Runs with PBEsol in VASP 6.6.1 are used to find the biaxial strain in the (0001) plane at which CdGeO3 (R-3c) reaches a density of 7.250 g/cm³. A deviation of up to 0.020 g/cm³ is accepted. Runs are possible only at -2, -1, 0, +1 and +2 %.

The search begins with a run at -1 %, which gives 7.538 g/cm³.

So far the result is too high. Since stretching a crystal usually lowers its density, the next run uses +1 %. The result is 7.343 g/cm³.

The last two runs, joined by a straight line, hit the target near +2.0 %. The closest available setting is +2 %, which gives 7.247 g/cm³.

This is within the tolerance of the target, 7.250 g/cm³. The search ends here, after three runs.